This section looks for the biaxial strain in the (001) plane that gives NaNiO2 (C2/m) a volume per atom of 9.446 Å³, within 0.010 Å³. All runs use LDA in CP2K. Calculations are available only at -0.75, 0, +0.75 and +1.5 %.

A first calculation at -0.75 % yields 9.191 Å³. A result that is too low calls for a change of setting. The change is chosen because stretching a crystal usually gives it more volume. 0 % is taken next. It yields 9.279 Å³. By a straight line through the last two results, the target lies at about +1.42 %. Of the available settings, +1.5 % is nearest. It yields 9.445 Å³. The target of 9.446 Å³ is reached within the tolerance. The search ends after three runs.